Selecting among nickel-doped crystals by maximum gap near the Fermi level

We search 11 nickel-doped crystals for a maximum gap near the Fermi level of 0.542 eV, allowing 0.090 eV. One candidate at a time is calculated with HSE06 in the unnamed plane-wave code.

Table: distance to the site's neighbours for each candidate, taken from earlier calculations.

```
candidate,crystal structure,defect,mean distance to neighbours (Å)
CuPN2,I-42d,"Ni-doped, cell of 64 atoms",2.0979
PbS,rock salt,"Ni-doped, cell of 32 atoms",2.9445
Ge,P4_32_12,"Ni-doped, cell of 48 atoms",2.3459
SiN2,Pa-3,"Ni-doped, cell of 48 atoms",1.9117
PbTe,rock salt,"Ni-doped, cell of 32 atoms",3.0507
Cu3AsS4,Pmn2_1,"Ni-doped, cell of 32 atoms",2.2166
CuInS2,I-42d,"Ni-doped, cell of 40 atoms",2.2640
GeO2,P4_12_12,"Ni-doped, cell of 24 atoms",1.7733
BaSi2,Pnma,"Ni-doped, cell of 24 atoms",2.3869
GaN,zinc blende,"Ni-doped, cell of 32 atoms",1.9371
AlN,wurtzite,"Ni-doped, cell of 72 atoms",1.9317
```

Among nickel-doped crystals, a larger distance to the site's neighbours mostly goes with a smaller maximum gap near the Fermi level, as earlier results show. The search uses this to pick candidates.

We start with Ni-doped GeO2 and obtain 1.656 eV. The value exceeds the target. A crystal with a larger distance to the site's neighbours is next, Ni-doped Cu3AsS4 with 2.2166 Å, and it gives 0.783 eV. From a straight line through the two latest results, the target lies at a distance to the site's neighbours of roughly 2.3390 Å. We take Ni-doped Ge, with 2.3459 Å, and obtain 0.307 eV. A straight line through the last two results puts the target at a distance to the site's neighbours of about 2.2821 Å. Of the remaining candidates, Ni-doped CuInS2 comes nearest, at 2.2640 Å, and gives 0.558 eV. This crystal is the one sought, and the search ends.